One at a time, 15 films that contain chlorine are calculated with PBE in VASP until one reaches an ionisation energy of 7.04 eV, within 0.10 eV. Structures come from a prior relaxation with PBEsol. From earlier calculations, the candidates have the following band gaps:

| candidate | crystal structure | film | band gap (eV) |
|---|---|---|---|
| Tl2BrCl(11-20) | R-3m | 9.1 Å | 2.94 |
| NaCl(001) | – | 14 Å, Na at the surface | 5.09 |
| Cs2BrCl(11-20) | R-3m | 5.0 Å | 4.19 |
| Hg2P3Cl(001) | C2/c | 3.7 Å | 1.95 |
| Na2HCl(11-20) | R-3m | 5.6 Å | 3.04 |
| Mg3H2I2Cl2(100) | – | 7 Å, I at the surface | 2.49 |
| Na2CdCl4(010) | Pbam | 17.7 Å | 3.92 |
| BaHCl(100) | – | 9 Å, Ba at the surface | 3.59 |
| CaCl2(110) | fluorite | 4.7 Å | 4.76 |
| ZnCl2(100) | Pna2_1 | 12.8 Å | 3.28 |
| TlBiCl4(010) | Cmmm | 20.2 Å | 1.77 |
| Li3Al3Cl2F10(110) | – | 9 Å, Cl at the surface | 5.38 |
| K2Na3Cl5(001) | – | 14 Å, K at the surface | 4.70 |
| BaSrCl4(101) | P4/mmm | 12.3 Å | 5.23 |
| Li4PCl(11-20) | R-3m | 8.4 Å | 1.41 |

Among films that contain chlorine, earlier results link a larger band gap to a higher ionisation energy in most cases. The search uses this. First calculated is Cs2BrCl(11-20): 5.51 eV. This is too low, so the next candidate has a larger band gap: Li3Al3Cl2F10(110), at 5.38 eV. It gives 8.16 eV. A linear estimate gives a band gap of about 4.88 eV for the target. Among those left, CaCl2(110) with 4.76 eV is closest, and its value is 6.63 eV. By a linear estimate from the last two results, the target lies near a band gap of 4.93 eV. The closest candidate left is NaCl(001) (5.09 eV), which yields 6.69 eV. Since the result lies below the target, BaSrCl4(101) comes next, with a larger band gap of 5.23 eV. Its value is 7.10 eV. That matches the target of 7.04 eV, so this is the crystal sought. The search ends after five runs.